# Tuning the lattice parameter a of Si3N4 (Fd-3m) by share of Si replaced by Ge

Here we look for the share of Si replaced by Ge at which the lattice parameter a of Si3N4 (Fd-3m) equals 8.0114 Å, within 0.0500 Å, based on MACE-MPA-0 calculations in MACE 0.3.16. Runs are available only at the following settings: 0, 16.7, 66.7, 83.3 and 100 %.

The first run, at 66.7 %, gives 8.1127 Å. That is too high. One run does not show which way to go, so a second run follows at 83.3 %. It gives 8.2135 Å. Since the result moved away from the target, the next run is made at 0 %, on the opposite side. It yields 7.8129 Å. Since the target falls between the values at 0 % and 66.7 %, 16.7 % is tried next. The result is 7.8800 Å. The search ends without a match. Settings 16.7 % and 66.7 % are neighbours, and the target of 8.0114 Å falls between their results, yet both miss the tolerance. The nearer one is 66.7 %, which gives 8.1127 Å. Drawing a straight line between the two results puts 8.0114 Å at roughly 45 %.